# Selection of a crystal of prescribed volume per atom from crystals that contain oxygen

Sequential r2SCAN calculations in VASP are used to identify, among 11 crystals that contain oxygen, a crystal with a volume per atom of 12.32 Å³ within 0.20 Å³. Known values of mean atomic mass for all candidates are as follows.

| candidate | mean atomic mass (u) |
|---|---|
| ZrIn2PbO6 (R32) | 62.41 |
| Hf2SnPb3O9 (Cm) | 82.75 |
| ZrHfO4 (P2_12_12) | 55.62 |
| InAgO (Cmme) | 79.56 |
| MgHg3O4 (P-4m2) | 86.26 |
| Ba2YCu3O8 (P4/mmm) | 48.73 |
| MgZnCdO3 (P2_1/m) | 41.68 |
| ZrSi4Ge2SnO16 (Cm) | 30.15 |
| BaSrNi2O4 (Amm2) | 50.79 |
| Mg2ZrO4 (spinel) | 29.12 |
| LaNbPb2O6 (P4/mmm) | 74.22 |

Among crystals that contain oxygen, previous calculations indicate that those with a higher mean atomic mass mostly have a larger volume per atom, which is used to select the next candidate.

Initial candidate: MgZnCdO3, with 10.77 Å³.

The value falls short of the target. BaSrNi2O4, whose mean atomic mass is higher at 50.79 u, is calculated next. It gives 14.86 Å³.

Assuming a straight line through the last two results, the target lies at a mean atomic mass of about 45.13 u. Ba2YCu3O8 (48.73 u) is closest and yields 12.32 Å³.

As this result lies within tolerance of the target value, this crystal is the one sought.